### A search among crystals that contain tin for a prescribed formation energy

Calculations with r2SCAN+D3(BJ), performed in VASP for one candidate at a time, are used to find which of 10 crystals that contain tin has a formation energy of −0.731 eV/atom to within 0.040 eV/atom. The mean nearest-neighbour distance of each candidate is known from earlier calculations and is listed below.

```
candidate	mean nearest-neighbour distance (Å)
ZrSnSe3S (Pm)	2.61
HgSnSe2 (R3m)	2.68
TiSnSe2S2 (Cm)	2.51
SnTeSe (P-3m1)	2.87
GeSn3Se8 (P-3m1)	2.64
AgAu2Sn (Amm2)	2.89
Sn3SeS5 (P3m1)	2.59
ZnCdSn2O4 (P4mm)	2.13
SnSeS (P3m1)	2.62
Zr2Sn2Se3S5 (Pm)	2.58
```

Since earlier results for crystals that contain tin show a higher formation energy mostly where the mean nearest-neighbour distance is larger, the candidates are chosen with this in view.

Starting with SnTeSe, one obtains a formation energy of −0.125 eV/atom.

This is too high, so a crystal with a smaller mean nearest-neighbour distance is taken next. The choice is Zr2Sn2Se3S5, with a mean nearest-neighbour distance of 2.58 Å, and it gives −1.079 eV/atom.

A linear estimate from the two latest results gives a mean nearest-neighbour distance of approximately 2.69 Å. Of the candidates not yet calculated, HgSnSe2 lies nearest at 2.68 Å, and it yields −0.204 eV/atom.

A straight line through the last two results puts the target at a mean nearest-neighbour distance of about 2.62 Å. Of the remaining candidates, SnSeS comes closest, at 2.62 Å, and gives −0.514 eV/atom.

Drawing a straight line through the two most recent results, one expects the target at a mean nearest-neighbour distance of roughly 2.58 Å. Among those left, Sn3SeS5 (2.59 Å) is nearest, and its result is −0.568 eV/atom.

No untried candidate has a mean nearest-neighbour distance between 2.58 Å and 2.59 Å, which is the range indicated by the results so far and by the rule guiding the search. The search is therefore closed after five runs. The closest result was −0.568 eV/atom, for Sn3SeS5.